**Search over the biaxial strain in the (001) plane for a target density of NaYCo4O8 (F-43m)**

At which biaxial strain in the (001) plane does the density of NaYCo4O8 (F-43m) come to 5.45 g/cm³, within 0.01 g/cm³? This is determined with r2SCAN in VASP. Calculations are available for -3, -2, -1 and 0 % only.

At 0 %, the first run yields 5.40 g/cm³. The result is too low, and stretching a crystal usually lowers its density. The next setting is therefore -1 %, for which 5.42 g/cm³ is obtained.

The direction was correct, though the target was not yet reached. At -2 %, further along, 5.45 g/cm³ is obtained. This meets the target: at -2 %, 5.45 g/cm³ is obtained, after three runs in all.